The goal is the share of Mg replaced by Sn that brings the Young's modulus of Mg2SiGeN4 (Pc) to 169.86 GPa, with a tolerance of 5.00 GPa. The runs use SevenNet-0 in SevenNet. We can run calculations only at 0, 25, 50, 75 and 100 %.

A first run at 0 % returns 212.03 GPa.

The first run uses a setting at the end of the available range and gives a value that is too high. Only settings on one side remain, so the next run uses 25 %, which gives 167.07 GPa.

That is within the tolerance, which ends the search after two runs.